A screen of crystals that contain bismuth by formation energy

Here the question is which of 11 crystals that contain bismuth gives a formation energy of -1.8427 eV/atom. A deviation of 0.1000 eV/atom is allowed. The formation energy is calculated candidate by candidate, using SevenNet-l3i5+D3(BJ) in SevenNet.

Earlier calculations give the volume per atom of each candidate. The table lists them.

```
candidate,volume per atom (Å³)
Bi2SeO2 (I4/mmm),18.441
Ag2Bi2TeSCl4 (Amm2),24.956
BiSb5Te7Se2 (Cm),30.660
Bi5SbTe5Se4 (Cm),30.898
Li2BiF5 (I4/m),15.205
BiSbTe3 (R3m),32.460
LaAl2BiO6 (P4/nbm),10.840
Bi2Te3 (R-3m),33.553
BiSb3Te2Se4 (Pm),28.237
AlGaBi2O6 (R3),11.537
Bi8Te9 (R-3m),33.682
```

Earlier results cover crystals that contain bismuth. In them, the formation energy is mostly higher where the volume per atom is larger. This helps decide which candidate to try. The first candidate is BiSb5Te7Se2. Its formation energy comes out at -0.1850 eV/atom. This lies above the target. A smaller volume per atom should help. Bi2SeO2 is taken next, with a volume per atom of 18.441 Å³. The result is -1.0783 eV/atom. The result is above the target. A crystal with a smaller volume per atom is needed. AlGaBi2O6 has a volume per atom of 11.537 Å³, and it gives -1.8963 eV/atom. This is the crystal we were looking for.